# Search among crystals with the cubic perovskite structure that contain oxygen for a specified lattice parameter a

The question is which of 11 crystals with the cubic perovskite structure that contain oxygen has a lattice parameter a of 3.9607 Å, within 0.0080 Å. Candidates were calculated one after another with PBE+U using VASP 6.6.1. The candidates are listed below together with their known mean atomic mass.

| candidate | mean atomic mass (u) |
|---|---|
| BaPbO3 | 78.5 |
| HfPbO3 | 86.7 |
| TiSnO3 | 42.9 |
| BaTiO3 | 46.6 |
| BaTaO3 | 73.3 |
| SnPbO3 | 74.8 |
| BaMoO3 | 56.3 |
| ZrSnO3 | 51.6 |
| PbZrO3 | 69.3 |
| PbTiO3 | 60.6 |
| HfSnO3 | 69.0 |

The selection was guided by earlier results for crystals with the cubic perovskite structure that contain oxygen, in which a higher mean atomic mass is mostly accompanied by a larger lattice parameter a.

The first candidate is PbTiO3, whose lattice parameter a was calculated as 3.9871 Å. Too high a result led to the choice of a crystal with a lower mean atomic mass, namely BaMoO3 (56.3 u), which yielded 4.0783 Å. For BaMoO3, the value departed from the target, showing that the mean atomic mass is not all that matters. The search went on. A crystal with a lower mean atomic mass was needed after this high value, and TiSnO3, at 42.9 u, was calculated, giving 3.9661 Å. Since the result corresponds to the target of 3.9607 Å, this crystal was taken as the one sought.